The task here is to find the biaxial strain in the (001) plane at which In5AsP4 (I-4m2) has a mean nearest-neighbour distance of 2.544 Å, allowing 0.001 Å either way. The calculations use PET-MAD-S 1.6+D3(BJ) in UPET 0.3.1. For this question, I am limited to -1.5, -0.75, 0, +0.75 and +1.5 %.

I start with a run at 0 % and obtain 2.555 Å. My result is too high at this point. Since stretching a crystal usually moves its atoms apart, the next setting should be −0.75 %. It gives 2.550 Å.

A straight line through the last two runs reaches the target at about −1.65 %. The nearest setting available is −1.5 %, which gives 2.544 Å. That meets the tolerance, and the search is complete.